## Finding the biaxial strain in the (001) plane that gives AuBr (P4_2/ncm) a chosen density

In this example, the question is at which biaxial strain in the (001) plane the density of AuBr (P4_2/ncm) reaches 8.34 g/cm³, within 0.01 g/cm³. To answer it, we run calculations with PBE+D3(BJ) in VASP 6.6.1. In this tutorial, the only settings we can run are -1.6, -0.8, 0, +0.8 and +1.6 %.

Our first try is at +0.8 %, and it gives 8.38 g/cm³.

So far the value is too high. Since stretching a crystal usually lowers its density, the next setting should lie on the side this points to, so we try +1.6 %. It gives 8.34 g/cm³.

This result is close enough to the target of 8.34 g/cm³, and the search stops here after two runs.